### The biaxial strain in the (001) plane at which Ba3Ti2SnO9 (Cmmm) reaches a target volume per atom

Which biaxial strain in the (001) plane yields a volume per atom of 13.240 Å³ (within 0.030 Å³) for Ba3Ti2SnO9 (Cmmm)? We answer with MACE-MPA-0 calculations in MACE. The set of possible settings consists of -2, -1, 0, +1 and +2 % and nothing in between.

We start at -1 % and obtain 13.406 Å³.

We know that stretching a crystal usually gives it more volume. With the current value too high, this points to -2 %, which yields 13.242 Å³.

We accept this result, since it falls within the tolerance around the target 13.240 Å³. The search ends after two runs.